Among 13 crystals of space group C2/m, a crystal is sought with a Young's modulus of 309 GPa, within a tolerance of 10 GPa. The Young's modulus of each candidate is calculated in turn with PET-OMat-S, using UPET.

The mean nearest-neighbour distance of each candidate is known from earlier calculations and is listed below.

```
candidate   mean nearest-neighbour distance (Å)
Co5Si3Ge2                                  2.36
MnCrB8                                     1.79
HfWO5                                      1.92
Sn6Se5S                                    2.98
Pb6SeS5                                    3.00
CaZrNi4Ge4                                 2.47
Ni2CuRu2                                   2.52
FeNiB8                                     1.76
Ti4CoIr7                                   2.61
Co2NiRuSi8                                 2.33
Al5Co2Ir3                                  2.52
Fe2Ni3                                     2.48
CoCuAu2                                    2.69
```

In earlier results for crystals of space group C2/m, the mean nearest-neighbour distance and the Young's modulus mostly move in opposite directions, those with a larger mean nearest-neighbour distance having a lower Young's modulus. This serves as a guide to the choice.

The search begins with Fe2Ni3, whose Young's modulus is calculated to be 192 GPa. To raise the result, the search moves to a smaller mean nearest-neighbour distance, selecting Co2NiRuSi8 (2.33 Å). The value obtained is 130 GPa. Contrary to the rule of thumb, the calculation for Co2NiRuSi8 moves the result away from the target, so factors other than the mean nearest-neighbour distance must play a part. The search continues. Being too low, this value points to a crystal with a smaller mean nearest-neighbour distance. FeNiB8, with 1.76 Å, is calculated next and gives 315 GPa. This identifies the crystal sought, and the search concludes after three runs.